Our question: at what strain along [100] under uniaxial stress does the band gap of KNbO3 (Amm2) reach 2.39 eV, within 0.02 eV? We answer it with PBE calculations in VASP. We can only run the calculation at a fixed set of settings. These are -2, -1, 0, +1 and +2 %.

We begin with a run at 0 %. It returns 2.20 eV. The value is below the target. With a single point we cannot yet see the direction. We try -1 %. The result is 2.29 eV. From a straight line through the last two results, we expect the target near -2.1 %. The nearest setting on offer is -2 %. There we get 2.40 eV. That meets the tolerance. No further runs are needed.